Which of 15 crystals that contain lead has a band gap of 2.53 eV, within 0.10 eV? We calculate the band gap for one candidate at a time, with PBEsol in FLEUR. r2SCAN provides the relaxed structures. The calculations here start from them. We already know the mean atomic mass for each candidate:

```
candidate	structure	mean atomic mass (u)
ZrSnPb2O6	Pmm2	72
CsPbBr2Cl	P4/mmm	107
Ba2SnPbO6	Fm-3m	70
PbBrCl	P4/nmm	108
Pb7SeS6	C2/m	123
TiSnPb2O6	Fm-3m	68
Cs2SnPbCl6	Fm-3m	80
CsPbICl2	P4/mmm	108
In3Ru2Pb	Pmmm	126
CsPbIBr2	P4/mmm	125
PbSe	CsCl type	143
IrPb	NiAs type	200
Sr2ZrPbO6	Fm-3m	57
HgPb2Se3	Immm	142
SnPb3S4	Cmmm	109
```

For crystals that contain lead, earlier results link the two properties: when the mean atomic mass is higher, the band gap is mostly smaller. We choose candidates with this in mind.

The first candidate is Ba2SnPbO6. Its band gap comes out as 0.00 eV. Too low. Sr2ZrPbO6 has a lower mean atomic mass, 57 u. Its result is 2.64 eV. The last two results give a linear estimate: a mean atomic mass of about 58 u. We take TiSnPb2O6, at 68 u, as the nearest remaining candidate. It gives 2.57 eV. This is the crystal we are looking for, so the search ends.